## Crystals that contain tin screened by band gap

Which of 13 crystals that contain tin had a band gap of 3.9 eV, to within 0.2 eV, was determined by calculating one candidate at a time with HSEsol in VASP 6.6.1. Before these calculations, all structures had been relaxed using PBEsol. Each candidate was listed with its mean atomic mass, which was known beforehand.

```
candidate     structure  mean atomic mass (u)
SnBN2Cl           I-4m2                  38.6
SnSiO4          P-42_1m                  35.1
HfTiSn2O8         I-42m                  49.3
HfSnO4          P-42_1m                  60.2
Sn2TeS             C2/m                  99.3
Li4Cd2GeSnS8         Pm                  43.8
Si2GeSnO8            P2                  31.3
TiSi2SnO8            P3                  29.2
SiGeSnPbO8           P2                  46.2
Y2SnPbO6            R-3                  60.0
GeSnTe2S2            C2                  85.1
Sn2Sb2Se5            Cm                  97.3
MgCu2SnS4           I-4                  49.8
```

Since earlier results for crystals that contain tin had mostly paired a higher mean atomic mass with a smaller band gap, this relation was used to pick the next candidate.

Calculation began with MgCu2SnS4, whose band gap came out at 1.4 eV.

The result fell short of the target, and TiSi2SnO8, whose mean atomic mass was 29.2 u, was chosen for its lower mean atomic mass. It gave 5.3 eV.

A linear estimate through the last two results suggested a mean atomic mass near 36.6 u. The nearest remaining candidate, SnSiO4 at 35.1 u, yielded 3.9 eV.

This was the crystal that had been looked for, and the search ended.